# A target effective electron mass and where to find it among crystals that contain cadmium

Which of these 11 crystals that contain cadmium has an effective electron mass of 0.212 mₑ, within 0.005 mₑ? The effective electron mass is calculated for one candidate at a time with r2SCAN+rVV10 in VASP 6.6.1. The geometries used here had been relaxed with r2SCAN first.

From earlier calculations, we already know the band gap of every candidate. The table lists them.

| candidate | structure | band gap (eV) |
|---|---|---|
| ZnCd5SeS5 | P2 | 1.476 |
| Y2CdSe4 | spinel | 1.061 |
| Zn3Cd3Te5Se | P3m1 | 0.715 |
| Cd2GeSnAsP3 | P1 | 0.729 |
| CdSnO3 | R32 | 1.047 |
| Cd2Ge2AsP3 | C2 | 0.919 |
| GaInCdTe4 | P222 | 0.974 |
| ZnGa4CdSe8 | C2 | 1.891 |
| GaInCdS4 | P222 | 1.955 |
| Zn3Cd2SeS4 | R3m | 1.685 |
| Mg2ZnCd5O8 | Cm | 0.849 |

We can use a trend seen before in crystals that contain cadmium: a larger band gap mostly comes with a larger effective electron mass. It points to the next candidate.

We start with Y2CdSe4 and get 0.198 mₑ.

The value falls short, so we pick ZnCd5SeS5, with a larger band gap of 1.476 eV. Its result is 0.142 mₑ.

This time the band gap misled, and the result for ZnCd5SeS5 moved away from the target. The search goes on. Since the result is too low, we turn to GaInCdS4, which has a larger band gap (1.955 eV). It gives 0.213 mₑ.

This is the crystal we were looking for, so the search stops here.